Which of 16 crystals of four elements has an effective electron mass of 0.664 mₑ, within 0.080 mₑ? We calculate the effective electron mass for one candidate at a time with GLLB-SC in GPAW. The geometries come from an earlier relaxation with PBEsol.

We already know the band gaps from earlier calculations. They are:

```
candidate,structure,band gap (eV)
Cs2NaYBr6,Fm-3m,7.33
Mg3SiGe2N6,P31m,1.77
Cs4TiSnCl12,P4/mmm,4.12
Zn2Cd2Se3S,Fmm2,1.91
MgPb2TeSe2,Imm2,1.41
SiGeSnN4,I2_12_12_1,3.12
BaCuSF,P4/nmm,3.14
ZrSnSe2S2,C2,2.04
BaAlSiH,P3m1,1.62
MgCdSeS,R3m,3.23
BaSrNF,R3m,3.72
ScAuSn2O6,Pmm2,1.84
TlPbI2Br,P2_1/m,3.13
Pb3TeSeS,I4mm,0.78
B3BiSbAs,P3m1,0.62
ZrHfN2F2,P-4m2,6.15
```

For crystals of four elements, earlier results show that a larger band gap mostly goes with a larger effective electron mass. This guides the choice.

The first calculation, for Cs4TiSnCl12, gives an effective electron mass of 4.661 mₑ.

The value is too high. Next comes B3BiSbAs, whose band gap is smaller, at 0.62 eV. It gives 0.166 mₑ.

A linear estimate from the last two points gives a band gap of about 1.01 eV. Of those left, Pb3TeSeS comes nearest, with 0.78 eV. It gives 0.298 mₑ.

The value is too low. Next comes MgPb2TeSe2, whose band gap is larger, at 1.41 eV. It gives 0.221 mₑ.

With MgPb2TeSe2, the value moved away from the target. So the band gap does not settle the result by itself. We keep searching. Since the value is too low, the next candidate has a larger band gap. That is ZrSnSe2S2, with 2.04 eV. Its result is 0.639 mₑ.

So this crystal is the one. The search took five runs.